## Screening crystals that contain magnesium for a target elastic constant C44

Among 11 crystals that contain magnesium, we look for an elastic constant C44 of 12 GPa. Anything within 2 GPa will do. The elastic constant C44 comes from MACE-MPA-0 calculations in MACE, done for one candidate after another.

Earlier calculations give the formation energy of each candidate. They are listed below.

```
candidate    structure  formation energy (eV/atom)
Mg2Zn3CdS6        P3m1                       -0.97
LiMg2Sc3In2      P-4m2                       -0.27
Mg3InB           Pm-3m                        0.17
MgSc4CdO8        F-43m                       -3.19
Mg6Sb3As          R-3m                       -0.32
MgPd         CsCl type                       -0.74
MgSc2Si2O8       P-3c1                       -3.16
MgZnHgO3          P3m1                       -1.50
MgZnSe2         P6_3mc                       -0.98
MgHgSe2           P3m1                       -0.73
MgZnO2           P-4m2                       -2.17
```

Among crystals that contain magnesium, a higher formation energy mostly goes with a lower elastic constant C44. This guides our choice.

The first candidate is MgZnSe2. Its elastic constant C44 comes out at 17 GPa. Since the value exceeds the target, the next candidate should have a higher formation energy. This is MgPd, at -0.74 eV/atom, which yields 55 GPa. The result for MgPd moved away from the target. This goes against the rule of thumb. So the formation energy is not all that counts. We carry on. Since the value exceeds the target, the next candidate should have a higher formation energy. This is Mg3InB, at 0.17 eV/atom, which yields 11 GPa. So this is the crystal that matches the target of 12 GPa. The search ends.